Here the question is at which strain along [010] under uniaxial stress the volume per atom of K6Si2O7 (P2_1/c) comes to 16.99 Å³ (within 0.01 Å³). Calculations with r2SCAN in the unnamed code provide the answer. Runs are available at 0, +0.8, +1.6 and +2.4 % and at no other settings.

At 0 %, the starting point, the result is 16.95 Å³. The value so far is too low. Since stretching a crystal usually gives it more volume, the next run moved to +1.6 %, which gave 17.03 Å³.

Following a straight line through the two most recent runs, we expect the target around +0.80 %. At +0.8 %, the nearest available setting, we obtain 16.99 Å³. This is within the tolerance of the target value, so the search ends here after three runs.